We want to find the uniaxial strain along x at which the pressure of Cu2ZnSnS4 (I-4) reaches -1.0 GPa, within 0.1 GPa. To answer this, we run PBE calculations in the unnamed plane-wave code. Only the following settings can be computed: +0.75, +1.5, +2.25 and +3 %.

A first run at +0.75 % gives a value of -0.5 GPa. The result is too high. Physics helps with the next choice here: stretching a crystal lowers the pressure in it. Following this, we move to +1.5 %, which gives -1.0 GPa. This is within the tolerance, so the search ends here.